This section searches 16 crystals that contain nitrogen for one with a refractive index at 589 nm with excitons of 2.307 to within 0.040, calculating the refractive index at 589 nm with excitons of each candidate in turn with HSE06+BSE in VASP. The crystal structures were relaxed beforehand with r2SCAN. Known mean atomic mass of the candidates:

| candidate | mean atomic mass (u) |
|---|---|
| BN (zinc blende) | 12 |
| GaN (zinc blende) | 42 |
| Zr2TiZn3N6 (P31m) | 43 |
| BeSiN2 (I-42d) | 16 |
| GaN (rock salt) | 42 |
| Sc2Ga3InN6 (P-3m1) | 41 |
| AgCSN (R3m) | 41 |
| GaAl3N4 (P-43m) | 26 |
| LuScIn2N4 (P2/m) | 63 |
| AlBN2 (Pmc2_1) | 16 |
| Y2CN2O2 (P-3m1) | 36 |
| CuPN2 (I-42d) | 31 |
| Al2GaN3 (P4/nmm) | 28 |
| MgCN2 (P6_3/mmc) | 16 |
| Si5SnN8 (Pm) | 27 |
| Ge3N4 (I-43d) | 39 |

Among crystals that contain nitrogen, a higher mean atomic mass mostly goes with a higher refractive index at 589 nm with excitons, according to earlier results. The choice of the next candidate follows this trend. First, Zr2TiZn3N6 is calculated, giving 3.130. Since the result exceeds the target, the search turns to BN, whose mean atomic mass is lower, at 12 u. Its result is 2.240. This is too low, so a crystal with a higher mean atomic mass is next: AlBN2, with a mean atomic mass of 16 u. It gives 2.213. The rule fails for AlBN2, whose result is further from the target. The mean atomic mass is not all that counts. Since the result falls short of the target, the search turns to GaAl3N4, whose mean atomic mass is higher, at 26 u. Its result is 2.255. A straight line through the previous two results gives a mean atomic mass of about 38 u for the target. Next is Ge3N4 (39 u), the nearest remaining, with 2.312. The search is complete after five runs: Ge3N4 gives 2.312.